The question here is which pressure brings the density of states near the Fermi level of InBSb2 (P3m1) to 0.45 states/eV per atom, within 0.01 states/eV per atom. We answer it with PBEsol calculations in the unnamed plane-wave code. The possible settings are 0, 1.5, 3 and 6 GPa. Runs at other values are not an option.

At 0 GPa, the first calculation comes out at 0.26 states/eV per atom. The opening run sat at one end of the range of settings, and its value was too low. With only one direction left to explore, we move to 1.5 GPa, which produces 0.27 states/eV per atom.

The result moved toward the target without reaching it. A run further on, at 3 GPa, gives 0.28 states/eV per atom. The step was in the right direction but too short, so we go on to 6 GPa and get 0.45 states/eV per atom. That is close enough, and the search ends.